The question here is the biaxial strain in the (010) plane at which the mean nearest-neighbour distance of Si6Ge3Sn3N16 (P1) comes to 1.777 Å, within 0.001 Å. It is answered by calculations with PBEsol in GPAW. Calculations can be done at -2.25, -1.5, -0.75 and 0 % and at no other setting.

The first run, at −2.25 %, gives 1.762 Å.

It is known that stretching a crystal usually moves its atoms apart. With the current value too low, the search continues at −0.75 %, which yields 1.772 Å.

By a linear estimate from the last two runs, the target lies at about 0.00 %. The next run is at 0 %, the nearest available setting, and gives 1.777 Å.

This is within the tolerance, and the search ends.